Selection of a crystal from point defects in crystals that contain lead by its maximum gap near the Fermi level

We screen 14 point defects in crystals that contain lead for a maximum gap near the Fermi level of 2.49 eV, allowing 0.09 eV, with sequential PBE calculations in Quantum ESPRESSO. Earlier calculations provide the distance to the site's neighbours of each candidate, listed in the following table.

\begin{tabular}{lrrr}
\hline
candidate & crystal structure & defect & mean distance to neighbours (Å) \\
\hline
Ta2Pb2O7 & Fd-3m & F-doped, cell of 44 atoms & 2.436 \\
Pb2TeS & R-3m & 14.3\% As & 3.034 \\
PbTe & rock salt & Sb-doped, cell of 32 atoms & 3.191 \\
PbTiO3 & P4mm & 25\% Al & 1.809 \\
SnPb2O4 & P4\_2/mbc & Al-doped, cell of 28 atoms & 1.984 \\
Li2MgPbP2O8 & P-3 & 4.17\% N & 1.662 \\
MgPbSeS & Cm & 11.1\% Cl, −1.6\% biaxial strain in the (11-20) plane & 2.970 \\
HfTiPb2O6 & Pmm2 & 8.33\% F & 2.123 \\
Ba2ZrPbO6 & P4/mmm & N-doped, cell of 40 atoms & 2.160 \\
Si2PbC3 & Imm2 & Ga-doped, cell of 30 atoms & 2.045 \\
PbSe & rock salt & Bi-doped, cell of 32 atoms & 3.034 \\
SiPbO3 & cubic perovskite & F-doped, cell of 40 atoms & 2.114 \\
ZrTi2Pb3O9 & P4mm & Sb-doped, cell of 30 atoms & 2.202 \\
La2TiPbO6 & R-3 & Sb-doped, cell of 40 atoms & 2.027 \\
\hline
\end{tabular}

The choice of candidates follows a trend seen in earlier results for point defects in crystals that contain lead. In these, a larger distance to the site's neighbours usually comes with a smaller maximum gap near the Fermi level. For Li2MgPbP2O8 with 4.17% N, the first candidate, the calculation gives 3.12 eV. This is too high, so we turn to a crystal with a larger distance to the site's neighbours: Al-doped SnPb2O4, with a distance to the site's neighbours of 1.984 Å, gives 2.20 eV. From a straight line through the two most recent results, the target corresponds to a distance to the site's neighbours of about 1.882 Å. The closest remaining crystal is PbTiO3 with 25% Al (1.809 Å), with a result of 2.53 eV. This crystal is therefore the one we look for, and the search ends.